Identifying which of the crystals of four elements meets a set Debye temperature

Among 9 crystals of four elements, a crystal with a Debye temperature of 516.7 K, within 10.0 K, was sought. Candidates were calculated one after another using r2SCAN+SOC in the unnamed plane-wave code.

Values of volume per atom for each candidate, taken from earlier calculations, were as follows.

| candidate | volume per atom (Å³) |
|---|---|
| GaInBiAs (R3m) | 30.28 |
| SrBiBrO2 (Cmcm) | 21.25 |
| SrBiIO2 (Cmcm) | 23.33 |
| Al4SbAsP2 (R3m) | 23.17 |
| SrTaNO2 (Pmc2_1) | 13.22 |
| In4SbAsP2 (R3m) | 28.66 |
| GaInSbAs (R3m) | 28.67 |
| Ga4SbAsP2 (R3m) | 22.91 |
| SrTaNO2 (C2/m) | 13.18 |

The choice was guided by earlier results for crystals of four elements: in most of them, a larger volume per atom came with a lower Debye temperature.

The first candidate was GaInSbAs, with a Debye temperature of 257.2 K. Since the last result fell short of the target, SrTaNO2 (Pmc2_1) was tried next, as its volume per atom of 13.22 Å³ was smaller. It gave 489.1 K. The result was below the target, so the next candidate had a smaller volume per atom. This was SrTaNO2 (C2/m) (13.18 Å³), which gave 523.2 K. The tolerance was met with this crystal, and the search ended.